Target: a longitudinal speed of sound of 3.92 km/s (within 0.10 km/s) among 10 crystals of the CsCl type. Candidates are calculated one at a time with MACE-MPA-0 using MACE.

Known mean nearest-neighbour distance of the candidates, from earlier calculations:

```
candidate  mean nearest-neighbour distance (Å)
HfCu                                     2.798
HfPt                                     2.887
LaHg                                     3.395
LaMg                                     3.433
LiPt                                     2.556
FeRh                                     2.612
LuAu                                     3.058
FeSi                                     2.364
InNi                                     2.726
LiHg                                     2.885
```

Earlier results for crystals of the CsCl type show that those with a larger mean nearest-neighbour distance mostly have a lower longitudinal speed of sound. This trend guides the choice of candidates, and it applies only to crystals of the CsCl type.

First candidate: LuAu, giving 3.34 km/s.

This is too low, so a crystal with a smaller mean nearest-neighbour distance is next: LiHg, with 2.885 Å. It gives 2.39 km/s.

Contrary to the rule of thumb, LiHg moves the result away from the target, which shows that the mean nearest-neighbour distance is not the only factor. The search continues. The next candidate, FeRh, has a smaller mean nearest-neighbour distance of 2.612 Å and gives 5.38 km/s.

A linear estimate through the last two points gives a mean nearest-neighbour distance of about 2.745 Å, so InNi, at 2.726 Å, is next. It yields 4.25 km/s.

The last two results, joined by a straight line, point to a mean nearest-neighbour distance of about 2.759 Å. Of the remaining crystals, HfCu (2.798 Å) is nearest, with 3.91 km/s.

This crystal is the one sought, and the search ends after five runs.